Using PET-MAD-S 1.6+D3(BJ) in UPET, the volume per atom is calculated for one candidate after another, in order to find which of 12 crystals of space group Cm reaches 12.19 Å³ within 0.70 Å³.

The following table gives the mean atomic mass of all candidates, as known beforehand.

| candidate | mean atomic mass (u) |
|---|---|
| Sc4AlGa2InN8 | 35.82 |
| Ga3AlN4 | 36.52 |
| AlGa2In3N6 | 49.58 |
| Ca2Mg4Bi3Sb | 92.61 |
| W2Se3S | 106.11 |
| GaIn2N3 | 56.90 |
| BiSbTe3 | 142.71 |
| Al3GaIn2N6 | 38.70 |
| Sn4Se5S3 | 80.49 |
| Zn3TeSeS | 72.46 |
| Li6La2SeC2S | 37.88 |
| GaIn3TeSe3 | 97.34 |

Among crystals of space group Cm, a higher mean atomic mass has in earlier results mostly gone with a larger volume per atom, and the search is guided accordingly. For W2Se3S, the first candidate, the calculation gives 20.00 Å³. As the value exceeds the target, the next candidate should have a lower mean atomic mass. This is Zn3TeSeS, at 72.46 u, which gives 22.98 Å³. The result for Zn3TeSeS moved away from the target, contrary to the rule of thumb. The mean atomic mass is therefore not all that determines the result. The search continues. Since the value is too high, a candidate with a lower mean atomic mass is chosen, namely Sc4AlGa2InN8 (35.82 u). The calculation gives 10.47 Å³. The last two results suggest, by a linear estimate, a mean atomic mass of about 40.86 u. Al3GaIn2N6 is closest among those left, at 38.70 u. It yields 12.02 Å³. The target is reached with Al3GaIn2N6, whose result is 12.02 Å³. This required four runs.